Using VASP with PBEsol, we calculate the volume per atom of 11 crystals that contain platinum one by one until one comes to 9.57 Å³, within 0.40 Å³.

For every candidate, the mean atomic mass is known beforehand and given below.

```
candidate       structure  mean atomic mass (u)
AlPt                 Pnma                111.03
Fe3PtB2              Fmm2                 64.04
YPt2SnP            P4/nmm                125.75
Al4CoNiPt2           Amm2                 76.96
YPtBi            P4_2/mmc                164.32
Pt4Si3Ge             P2_1                117.15
HfPt2TeSe5             Cm                121.23
NiPt4Mo2Si5            Pm                 97.61
Pt2Si                Pnnm                139.41
HgPtSi       half-Heusler                141.25
Nb6AlPt              Pm-3                 97.44
```

Among crystals that contain platinum, a higher mean atomic mass has mostly gone with a larger volume per atom in earlier results, and the search uses this as a guide. The first result, for HfPt2TeSe5, is 23.24 Å³. Too high. The next choice is Fe3PtB2, whose mean atomic mass of 64.04 u is lower, and its result is 9.66 Å³. With this, the crystal that was looked for is found.